At what share of Ga replaced by Al does Ga3InP4 (Cm) reach a lattice parameter a of 14.7377 Å, within 0.0005 Å? To find out, I run calculations with PBE in VASP. For reference, the settings that can be run are 0, 33.3, 66.7 and 100 %. Values in between cannot be computed directly.

First run: at 66.7 %, the value is 14.7068 Å.

That is too low. With one run it is not yet clear which way to go, so a second run is made at 33.3 %. It gives 14.7375 Å. The target of 14.7377 Å is now met within the tolerance, so the search ends after two runs.